Finding a suitable mean nearest-neighbour distance among crystals that contain lanthanum

The aim is to find, among 12 crystals that contain lanthanum, a crystal whose mean nearest-neighbour distance is 2.686 Å to within 0.030 Å. Candidates were calculated one after another using AM05 in VASP. Each candidate is listed below together with its known mean atomic mass.

```
candidate     structure  mean atomic mass (u)
LaGaGe           I4_1md                    94
LaNi2P2          I4/mmm                    64
LaCu5            P6/mmm                    76
LaTaO4            I-4m2                    64
Li2LaYCu4P4       P-3m1                    52
LaPd3        Cu3Au type                   115
LaO           rock salt                    77
LaGaO3             R-3c                    51
LaLuAl2O6         I-42m                    46
LaB6              Pm-3m                    29
La2Y2O           P4/mmm                    94
LaAuO2             Pnnm                    92
```

Earlier results for crystals that contain lanthanum show that those with a higher mean atomic mass mostly have a larger mean nearest-neighbour distance. This tendency guides the choice of the next candidate.

1. The value obtained for LaO, the starting candidate, is 2.548 Å.
2. The next candidate is LaGaGe, selected for its higher mean atomic mass of 94 u, since the previous value was too low. Its result is 2.700 Å.

This crystal meets the target within the tolerance and is the one sought.